**The volume per atom of Co3NiSi8 (R-3m) as a function of strain along [1-100] under uniaxial stress: search for the target value**

Sought is the strain along [1-100] under uniaxial stress at which Co3NiSi8 (R-3m) has a volume per atom of 12.522 Å³, within 0.007 Å³. Calculations with PET-OMAD-S in UPET are used. Results can be obtained at -3, -2, -1 and 0 % and at no intermediate or additional settings.

Starting at 0 %, the result is 12.576 Å³.

It is known that stretching a crystal usually gives it more volume. With the current value too high, -2 % was therefore chosen next, and 12.477 Å³ was obtained.

A straight line through the last two runs reaches the target at about -1.1 %. The nearest available setting is -1 %, which gives 12.526 Å³.

This is within the tolerance, and the search ends.